Using PBEsol in VASP, we search for the share of Sb replaced by As at which the density of GaSb (zinc blende) lies within 0.01 g/cm³ of 5.38 g/cm³. Only the settings 0, 25, 50, 75 and 100 % are open to calculation, so the search proceeds over this list alone.

The first run, at 0 %, gives 5.57 g/cm³. The first run sat at the very edge of the available settings, and its value came out too high. That leaves only one direction in which to move, so the next run uses 25 %. The result is 5.52 g/cm³. From a linear estimate through the last two runs, the target should lie near 95 %. The closest setting on offer is 100 %, which gives 5.29 g/cm³. The straight line through the two latest runs meets the target at about 71 %. Taking the nearest available setting, 75 %, we find 5.38 g/cm³. This falls within the tolerance, and with it the search ends after four runs in all.